CdSe (rock salt): finding the strain along [001] under uniaxial stress that gives the wanted transverse strain

We look for the strain along [001] under uniaxial stress at which the transverse strain of CdSe (rock salt) reaches −0.210 %, within 0.040 %, and answer this with PBEsol calculations in GPAW. At present the workflow accepts just the settings -1.5, -0.75, +0.75 and +1.5 %.

The first run, at −1.5 %, gives 0.414 %.

The result so far is too high. Since a crystal that is stretched in one direction usually shrinks across it, the search moves to +0.75 %, which gives −0.204 %. This is within the tolerance, so the search ends.